# Cr2HgS4 (spinel): setting the volume per atom by strain along [001] under uniaxial stress

For Cr2HgS4 (spinel), the question is which strain along [001] under uniaxial stress gives a volume per atom of 18.71 Å³, to within 0.01 Å³. It is answered with PBEsol calculations in Quantum ESPRESSO 7.5. Runs can be performed only at -3, -2, -1 and 0 %.

The first run, at 0 %, gives 18.76 Å³. −2 % is chosen next because the value is too high and stretching a crystal usually gives it more volume. It gives 18.67 Å³. From the last two runs, a linear estimate places the target at roughly −1.1 %. The run at −1 %, the nearest setting, yields 18.72 Å³. The result is close enough to the target, and no further runs are needed.

Table of runs, in order of execution:

| strain (%) | volume per atom (Å³) |
|---|---|
| 0 | 18.76 |
| −2 | 18.67 |
| −1 | 18.72 |